**Adjusting the biaxial strain in the (001) plane to reach a required volume per atom of TiVO4 (I-4m2)**

A volume per atom of 11.69 Å³, within 0.01 Å³, is targeted for TiVO4 (I-4m2) by varying the biaxial strain in the (001) plane. All runs were made in UPET with PET-OMat-S. It should be kept in mind that calculations are possible at -1.5, -0.75, 0, +0.75 and +1.5 % and at no other settings.

At 0 %, a value of 11.61 Å³ is obtained. The value so far is too low. Since stretching a crystal usually gives it more volume, the next run uses +0.75 %, which gives 11.67 Å³. The change was in the right direction but too small, so the next run was made further on, at +1.5 %. This gives 11.72 Å³. No available setting reaches the target of 11.69 Å³ within tolerance. It is bracketed by the neighbouring settings +0.75 % and +1.5 %, of which +0.75 % is closer, with 11.67 Å³. From a straight line between the two results, the target would be met at about +1.05 %.